## How I found the pressure for a chosen lattice parameter c in ZrTiGe2O6 (P4/mmm)

I wanted to find the pressure at which ZrTiGe2O6 (P4/mmm) has a lattice parameter c of 7.883 Å, give or take 0.006 Å, and used PBE in Quantum ESPRESSO 7.5 to get there. The only settings I can do runs at are 0, 2, 4, 6 and 8 GPa.

At 0 GPa the first calculation gives 7.974 Å. The result so far is too high, and pressure usually shortens the lattice parameters. That points to 4 GPa, and the run there gave 7.914 Å.

A linear estimate from the last two runs gives roughly 6.1 GPa, so the next run was at 6 GPa, the closest I can do, with 7.886 Å. Since this is within the tolerance, I ended the search here.